Here we want to know what thickness of a film with (001) faces brings the mean nearest-neighbour distance of TiRuSi (Pnma) to 2.47 Å, within a tolerance of 0.01 Å. Each step is a calculation with PBE using GPAW. Keep in mind that runs can only be done at the following settings: 3.6, 7.2, 10.9 and 14.5 Å.

At 10.9 Å, the first run comes out at 2.45 Å. This value is below the target, and one point alone does not show the direction to move. A second run at 14.5 Å gives 2.47 Å. That is within the tolerance, so 14.5 Å is the answer, with 2.47 Å after two runs.